Target: an ionisation energy of 6.99 eV, within 0.08 eV, among 10 films that contain germanium. Candidates are computed one by one using HSEsol in VASP. Prior to these runs, each structure was relaxed with PBEsol. Below are the band gaps of the candidates, as found in earlier calculations.

| candidate | crystal structure | film | band gap (eV) |
|---|---|---|---|
| Ge3TeSeS(010) | Cm | 4.0 Å | 1.50 |
| Ge5Te2Se2S(010) | Cm | 4.0 Å | 1.94 |
| Si5Ge(100) | Imm2 | 5.8 Å, H-capped | 2.14 |
| Si3GeSn2(100) | I-4m2 | 8.3 Å, H-capped | 1.49 |
| Cd2Ge2BiAs3(110) | – | 8 Å, Bi at the surface | 0.85 |
| Ge2SeS(010) | Cm | 9.6 Å | 0.95 |
| HfGeO4(001) | P2/c | 7.4 Å | 4.28 |
| Ge4SnTe5(010) | Cm | 8.4 Å | 0.87 |
| TiGe2O6(001) | C2 | 17.3 Å | 5.40 |
| Si2Ge3Sn(010) | Imm2 | 6.1 Å, H-capped | 1.57 |

Earlier results for films that contain germanium show that those with a larger band gap mostly have a higher ionisation energy, which guides the choice.

First up is Si2Ge3Sn(010): 4.68 eV. Too low. Next is HfGeO4(001), with the larger band gap of 4.28 eV, giving 6.95 eV. That matches 6.99 eV within tolerance, and this crystal is the one looked for, found after two runs.